### Finding a crystal with a set formation energy among crystals that contain calcium

Which of 12 crystals that contain calcium has a formation energy of -2.7425 eV/atom, within 0.0700 eV/atom? To answer this, the formation energy was calculated one candidate at a time using SevenNet-l3i5 in SevenNet. The table below gives the volume per atom for each candidate, taken from earlier calculations.

\begin{tabular}{lrr}
\hline
candidate & structure & volume per atom (Å³) \\
\hline
Ba2Sr2CaO5 & Cm & 18.80 \\
CaZrAl2O6 & R32 & 10.07 \\
Ca5Zn2O7 & C2/m & 13.01 \\
Ca2ZrVS6 & P-3m1 & 23.18 \\
BaCaSn2O6 & Pmm2 & 14.16 \\
Na4CaTe2Cl2 & I4/mmm & 28.45 \\
Ca2HfRuO6 & C2/m & 12.46 \\
CaCO3 & Pnma & 12.90 \\
CaSO4 & F-43m & 25.69 \\
CaTiO3 & Imma & 11.51 \\
BaCaZrNbO6 & F-43m & 14.37 \\
CaSc2ZrO6 & R3 & 12.88 \\
\hline
\end{tabular}

Since earlier results for crystals that contain calcium show that a larger volume per atom generally comes with a higher formation energy, this was used as a guide in the search.

The first calculation was done for Na4CaTe2Cl2, and the result is -1.3902 eV/atom.

Because the last result is too high, BaCaZrNbO6 was taken next, as its volume per atom of 14.37 Å³ is smaller, and the calculation gives -2.9026 eV/atom.

As this is too low, a crystal with a larger volume per atom was needed, so Ba2Sr2CaO5 (volume per atom of 18.80 Å³) came next and gave -2.6207 eV/atom.

This brings the search to an end without a result. The computed values and the rule behind the search point to a volume per atom from 14.37 Å³ to 18.80 Å³ for the crystal we want, and the list of untried candidates contains nothing in that window. The closest we came was Ba2Sr2CaO5, at -2.6207 eV/atom.